## Tuning the lattice parameter c of H3C8N2O2 (P2_1) by pressure

Target: a lattice parameter c of 20.17 Å for H3C8N2O2 (P2_1), within 0.06 Å. Setting: pressure. Method: r2SCAN+D3(BJ) in the unnamed code. Calculations are available only at 0, 1.5, 3, 4.5 and 6 GPa.

The first run, at 3 GPa, gives 19.39 Å.

Because pressure usually shortens the lattice parameters, a result that is too low points to 0 GPa. That setting gives 20.19 Å.

It matches the target of 20.17 Å within the tolerance. No further runs are needed.

An interpolation between the runs places exactly 20.17 Å at about 0.07 GPa.